Sought is a crystal among 11 crystals of space group Immm that contain oxygen whose band gap is 1.48 eV (within 0.08 eV). Candidates are calculated one after the other with PBE, using CP2K. Prior to these calculations, the structures were relaxed with r2SCAN.

Known values of mean atomic mass for all candidates are given in the following table.

| candidate | mean atomic mass (u) |
|---|---|
| Sr2PdO3 | 55 |
| TaNb3Al4O16 | 34 |
| Sr2NiTeO6 | 46 |
| Ag2PdO2 | 71 |
| Ta3NbAl4O16 | 42 |
| Lu2TaNbO8 | 63 |
| ZrTi3O8 | 30 |
| Sr2CuO3 | 48 |
| HfNb3O8 | 49 |
| HfTi3O8 | 38 |
| Sr2PbO3 | 72 |

Previous calculations on crystals of space group Immm that contain oxygen mostly show a smaller band gap for those with a higher mean atomic mass. The search was guided accordingly. A first calculation for Ag2PdO2 yields 0.00 eV. Too low a value is found, so the search moves to a lower mean atomic mass. For HfNb3O8, with 49 u, 0.00 eV is obtained. With the result below the target, ZrTi3O8 is calculated next, as its mean atomic mass of 30 u is lower. This yields 1.91 eV. Following a straight line through the last two results, a mean atomic mass of about 34 u should fit. TaNb3Al4O16, with 34 u, is the nearest remaining and gives 1.44 eV. The target of 1.48 eV is met within the tolerance, so this crystal is the one that was looked for.